Aim: the biaxial strain in the (0001) plane that brings the density of Ta2NbN3 (P-6) to 11.66 g/cm³, within 0.03 g/cm³. Method: PET-OMat-S in UPET 0.3.1. The protocol allows runs at -1.5, -0.75, 0, +0.75 and +1.5 % and at no other settings.

I begin with a run at 0 % and obtain 11.81 g/cm³. The result so far is too high. Since stretching a crystal usually lowers its density, I move to +1.5 %, which gives 11.55 g/cm³. A straight line through the last two runs reaches the target at about +0.87 %. The nearest available setting is +0.75 %, which gives 11.68 g/cm³. This is close enough to 11.66 g/cm³, so no further run is needed.

I list the complete sequence of runs below, in the order in which I performed them.

```
strain (%)  density (g/cm³)
0                     11.81
1.5                   11.55
0.75                  11.68
```